## Search among crystals that contain potassium by band gap

Which of 12 crystals that contain potassium has a band gap of 1.42 eV, within 0.10 eV, is determined by calculating the band gap for one candidate at a time with revPBE in SIESTA 5.4.2.

Values of mean nearest-neighbour distance from earlier calculations are available for all candidates. They are given below.

```
candidate                 mean nearest-neighbour distance (Å)
KNbO3 (Amm2)                                            2.082
KScTeS (Pmm2)                                           2.737
K4HgAs2 (R-3m)                                          3.045
K4ZnP2 (R-3m)                                           2.879
KBiS2 (R-3m)                                            2.999
KCO2 (Pbam)                                             1.688
K3Sb (P6_3/mmc)                                         3.605
K2TaNbO6 (P4/mmm)                                       2.191
KLaHf2O6 (Amm2)                                         2.214
KLiTa2O6 (R3)                                           2.028
CsKF2 (R-3m)                                            2.867
KNbO3 (cubic perovskite)                                2.195
```

The choice is guided by earlier results for crystals that contain potassium, in which a larger mean nearest-neighbour distance mostly came with a smaller band gap.

For K2TaNbO6, the first candidate, a band gap of 1.66 eV is obtained. A larger mean nearest-neighbour distance is sought because the last value is too high. The candidate KLaHf2O6 (2.214 Å) is taken and gives 3.45 eV. Contrary to the rule of thumb, the value for KLaHf2O6 lies further from the target. The mean nearest-neighbour distance is therefore not the only factor, and the search goes on. With the result too high, KBiS2 is calculated next, as its mean nearest-neighbour distance of 2.999 Å is larger. The value obtained is 1.44 eV. For KBiS2, the 1.44 eV obtained lies within the tolerance, so KBiS2 is taken as the answer.